**Data on ZnBeTe2 (R3m): share of Te replaced by Se and the resulting density**

The density of ZnBeTe2 (R3m) is to be brought to 5.004 g/cm³, within 0.030 g/cm³, by adjusting the share of Te replaced by Se. Each setting is calculated with MACE-MPA-0 using MACE. Calculations are available only at the following settings: 0, 33.3, 50, 83.3 and 100 %.

Starting at 0 %, the result is 5.210 g/cm³. With the first value too high at an end of the available range, all remaining settings lie on one side of it. Next comes 33.3 %, at which the result is 5.104 g/cm³. A linear estimate based on the last two runs gives about 65 %. Taking the nearest available setting, 50 %, the result is 5.015 g/cm³. That is close enough to 5.004 g/cm³, and no further runs are made. In total three runs were needed.